The task is to find the pressure at which BaSrZr2O6 (P4/mmm) has a density of 5.68 g/cm³, to within 0.01 g/cm³, using calculations with PET-OMat-S in UPET. For this task, the runs have been set up at 0, 1.5, 3, 4.5 and 6 GPa and at no other settings.

The first calculation, at 0 GPa, yields 5.62 g/cm³. Our current result is too low, and we know that pressure raises the density. This tells us which side of the range to search, and the next run, with 1.5 GPa, gives 5.68 g/cm³. This lies within the tolerance of the target, so the search ends here.